# Finding the biaxial strain in the (0001) plane that gives SiGe (P3m1) a wanted mean nearest-neighbour distance

The task: find the biaxial strain in the (0001) plane at which SiGe (P3m1) has a mean nearest-neighbour distance of 2.394 Å, to within 0.001 Å. Each run is a PBEsol calculation in VASP 6.6.1. Only the settings -0.8, 0, +0.8 and +1.6 % are available for runs.

We start at 0 % and get 2.386 Å.

The value is too low. Since stretching a crystal usually moves its atoms apart, the next setting to try is +0.8 %, which gives 2.395 Å. That is close enough to 2.394 Å, so we stop.